# Screening crystals of space group Immm for a target Debye temperature

Using VASP with PBEsol, 15 crystals of space group Immm are screened one at a time for a Debye temperature of 841 K, within 30 K. Known values of the mean nearest-neighbour distance, from earlier calculations, are as follows.

```
candidate,mean nearest-neighbour distance (Å)
Ca2CuO3,2.0382
Ca3Al2Si2,2.7619
MgZn3F8,2.0070
SnPb2Se2S,2.9537
W3GeO8,1.9268
Si3GeO8,1.7807
VMo3,2.6715
Cu2Pt,2.5900
VPd2,2.6622
Rb6Te2Se,3.5174
KC,2.1195
ScTi2N3,2.1193
KAg2Cl3,2.6998
Si3SnO8,1.7900
Mg5Se4S,2.6724
```

For crystals of space group Immm, earlier results link a larger mean nearest-neighbour distance to a lower Debye temperature in most cases. The choice of candidates follows that trend.

The first candidate is Mg5Se4S, and its Debye temperature comes out as 417 K. Too low. Moving to a smaller mean nearest-neighbour distance, the next candidate is W3GeO8 (1.9268 Å), which gives 488 K. The value is below target. A smaller mean nearest-neighbour distance should help, so Si3GeO8 (mean nearest-neighbour distance 1.7807 Å) was run next and gives 1017 K. The next choice follows a straight line through the last two results, which reaches the target at a mean nearest-neighbour distance near 1.8293 Å. Nearest remaining is Si3SnO8 (1.7900 Å), with 861 K. This is the crystal the search was looking for, so it ends here.